Which of 9 crystals that contain magnesium has an effective hole mass of 2.9 mₑ, within 0.1 mₑ? The effective hole mass is calculated for one candidate at a time, with LAK in VASP.

The minimum direct gap of each candidate is known from earlier calculations and is listed in the following table.

| candidate | minimum direct gap (eV) |
|---|---|
| Mg2Sb2O7 (C2/m) | 3.309 |
| MgF2 (rutile) | 7.995 |
| MgS2 (Pa-3) | 3.330 |
| MgZnSe2 (P3m1) | 2.543 |
| MgZn3S4 (Pmm2) | 3.276 |
| MgAl2O4 (R3m) | 5.696 |
| MgZn2SeS2 (P3m1) | 2.559 |
| Mg2TiGeO6 (R3) | 3.820 |
| La2MgO4 (I4/mmm) | 3.077 |

Earlier results for crystals that contain magnesium show that those with a larger minimum direct gap mostly have a larger effective hole mass. This guides the choice of the next candidate.

Starting with MgZn2SeS2, the effective hole mass is found to be 0.5 mₑ. Since the value lies below the target, MgF2 follows, with its larger minimum direct gap of 7.995 eV. It yields 2.9 mₑ. The result falls within the tolerance, and the search among the crystals stops here after two runs.